## In search of the right biaxial strain in the (0001) plane: the volume per atom of CaAlSi (P-6m2)

At which biaxial strain in the (0001) plane does the volume per atom of CaAlSi (P-6m2) reach 22.903 Å³, within 0.030 Å³? Calculations with r2SCAN in GPAW are used to answer this question. Within this study, a crystal can be computed at 0, +0.5, +1 and +1.5 % only.

The search begins at 0 %, where the result is 22.401 Å³. It is well established that stretching a crystal usually gives it more volume. As the current result was too low, the setting +1 % was the sensible next choice, and it returned 22.738 Å³. A straight line through the last two runs reaches the target at about +1.49 %. The nearest available setting is +1.5 %, which gives 22.916 Å³. This meets the target within the tolerance, and three runs were needed in all.

For reference, all of the runs discussed so far are collected in the following table, in the sequence in which they were made.

```
strain (%)  volume per atom (Å³)
0                         22.401
1                         22.738
1.5                       22.916
```